The question here is at which biaxial strain in the (001) plane the in-plane stress of SrClF (P4/nmm) reaches -1.95 GPa, within 0.20 GPa. I answered it with PET-MAD-S 1.6 calculations in UPET. I could run the calculations only at the following settings: -2.4, -1.2, +1.2 and +2.4 %.

A first run at +1.2 % resulted in 0.84 GPa. The last result was too high, and because more stretching needs more tensile stress, the following run used -1.2 %. It returned -0.90 GPa. The last two runs, joined by a straight line, point to about -2.6 %. I therefore calculated at -2.4 % and obtained -1.96 GPa. This falls within the tolerance, and the search was complete.